The effective electron mass of GeS (single layer) as a function of biaxial strain in its plane

We want to find the biaxial strain in its plane at which GeS (single layer) has an effective electron mass of 0.45 mₑ, to within 0.01 mₑ. The calculations use LDA in PySCF 2.15.1. For the structures, we relied on a prior relaxation with r2SCAN. Keep in mind that the runs are limited to -1.2, 0, +1.2 and +2.4 %.

Starting at 0 %, we obtain 0.40 mₑ.

This lies below the target. To see which way the value moves, we run at +1.2 % as well and get 0.46 mₑ.

The run at +1.2 % gives 0.46 mₑ, close enough to 0.45 mₑ, and we stop after two runs.

If we interpolate between the runs, the value hits 0.45 mₑ exactly at roughly +1.00 %.